This search concerns 12 sheets that contain indium, of which one with an effective electron mass within 0.01 mₑ of 0.14 mₑ is to be found. Each candidate is evaluated separately in GPAW 26.7.0 with PBE+D3(BJ). The table below lists the minimum direct gap of the candidates, as determined in earlier calculations.

| candidate | form | minimum direct gap (eV) |
|---|---|---|
| Ga2In2Se3S | single layer | 1.9 |
| GaIn5Se5S | 2 layers | 1.2 |
| GaInTe2 | 3 layers | 0.7 |
| AlInS3 | single layer | 2.1 |
| YInSe2S | single layer | 2.0 |
| In2TeSe | 3 layers | 0.6 |
| InTeI | 2 layers | 1.8 |
| AlGaIn2Te2Se2 | 2 layers | 0.9 |
| In3TeSeS | 2 layers | 1.1 |
| Ga3InSe4 | 2 layers | 1.3 |
| Ga5InSe4S2 | single layer | 2.2 |
| InBrO | single layer | 2.5 |

For sheets that contain indium, earlier results indicate that the effective electron mass is mostly larger where the minimum direct gap is larger. The candidates are chosen on this basis.

1. The search begins with AlGaIn2Te2Se2, giving 0.18 mₑ.
2. Since the value was above the target, GaInTe2 was tried next, with a smaller minimum direct gap of 0.7 eV. The result was 0.27 mₑ.
3. Contrary to expectation, GaInTe2 gave a result further from the target, so the minimum direct gap cannot serve as the sole guide. Further candidates are considered. To bring the value down, the search moved to a smaller minimum direct gap: In2TeSe, with 0.6 eV, gave 0.13 mₑ.

The target of 0.14 mₑ is thereby met within the tolerance, and this crystal is identified as the one sought.